Goal: find the thickness of a hydrogen-capped film with (11-20) faces at which the minimum direct gap of Si3Ge (R3m) reaches 2.14 eV, within 0.06 eV. Calculations with PBE in GPAW are used to answer this. Relaxation of the structures was done separately, with r2SCAN, ahead of these runs. Available settings for the runs: 3.9, 7.8, 11.6 and 15.5 Å, and no others.

Run 1, at 15.5 Å, comes out at 0.83 eV.

With the starting run at the edge of the range and its value too low, all remaining candidates lie on one side. Result for 7.8 Å: 1.19 eV.

Going further in the same direction, to 3.9 Å, gives 2.13 eV, since the last step did not go far enough.

This meets the tolerance. Search finished.

All runs described above are listed below in the order they were made.

| thickness (Å) | minimum direct gap (eV) |
|---|---|
| 15.5 | 0.83 |
| 7.8 | 1.19 |
| 3.9 | 2.13 |